Picking out a crystal of wanted Debye temperature from crystals of space group Cmmm

Using UPET with PET-OMat-S, we calculate the Debye temperature of 11 crystals of space group Cmmm one at a time, until one reaches 475 K within 10 K.

The table below lists the mean nearest-neighbour distance for each candidate, as known from earlier calculations.

| candidate | mean nearest-neighbour distance (Å) |
|---|---|
| ZrTiNi8As4 | 2.400 |
| TiNbCr2O8 | 1.977 |
| HfTi2N | 2.119 |
| SiTeO4 | 1.879 |
| Hf2TiTaN4 | 2.212 |
| TaMo | 2.766 |
| W2SO9 | 1.789 |
| Ti6CoNi2W3 | 2.654 |
| MgNiF4 | 2.017 |
| MoSiGe | 2.645 |
| CoNiPt2 | 2.646 |

The choice is guided by earlier results for crystals of space group Cmmm: where the mean nearest-neighbour distance is larger, the Debye temperature is mostly lower. A first run on W2SO9 yields 645 K. Above target, so we choose a larger mean nearest-neighbour distance. HfTi2N (2.119 Å) gives 425 K. The linear estimate from the last two results is a mean nearest-neighbour distance of about 2.044 Å. MgNiF4, with 2.017 Å, is nearest among those left and gives 484 K. This crystal is the one sought, so the search ends after three runs.